Finding the biaxial strain in the (001) plane that gives Ta2NbW3 (Cmmm) a chosen volume per atom

In this search, the setting that changes is the biaxial strain in the (001) plane, and the goal is a volume per atom of 16.36 Å³ for Ta2NbW3 (Cmmm), within 0.03 Å³. All runs use PET-OMAD-S in UPET. The calculations can only be carried out at a fixed set of settings, namely -2, -1, 0, +1 and +2 %.

We begin at 0 %, which gives 16.52 Å³. The value so far is too high. Since stretching a crystal usually gives it more volume, the next setting to try is −1 %, on the side this points to. It gives 16.38 Å³. The value now falls within the accepted range around the target, so the search is complete after two runs.